Using PBE in the unnamed plane-wave code, I searched 11 crystals that contain silicon for a density of 2.441 g/cm³, within 0.100 g/cm³, one calculation at a time. Here is the mean atomic mass of each candidate, known in advance:

\begin{tabular}{lrr}
\hline
candidate & structure & mean atomic mass (u) \\
\hline
SiP5 & P-3m1 & 30.49 \\
MnSi4 & P6/mmm & 33.46 \\
WSi2C3 & Pmmm & 46.01 \\
SiS3 & I4/mmm & 31.07 \\
Si4Cl & R3m & 29.56 \\
NiPt3Si4 & R3 & 94.53 \\
VSi2 & I4/mmm & 35.70 \\
SiB2 & Cmmm & 16.57 \\
CoSi2 & P4/mmm & 38.37 \\
Sr2Si4Bi & P4/mmm & 70.94 \\
Si4Se3 & R3 & 49.89 \\
\hline
\end{tabular}

To pick the next candidate, I leaned on a pattern seen in earlier results for crystals that contain silicon: where the mean atomic mass is higher, the density is mostly higher as well.

The first candidate is Si4Se3, and its density comes out as 3.391 g/cm³. Since the value is too high, I chose CoSi2, with a mean atomic mass of 38.37 u, which is lower. The result is 4.886 g/cm³. The result for CoSi2 moved away from the target, against the rule of thumb, so the mean atomic mass is not all that counts. I carried on with the search. Since the value is too high, I chose SiB2, with a mean atomic mass of 16.57 u, which is lower. The result is 2.285 g/cm³. The value is too low, so the next candidate has a higher mean atomic mass: Si4Cl, at 29.56 u, giving 2.414 g/cm³. That value is what I was looking for, so the search ends with this crystal.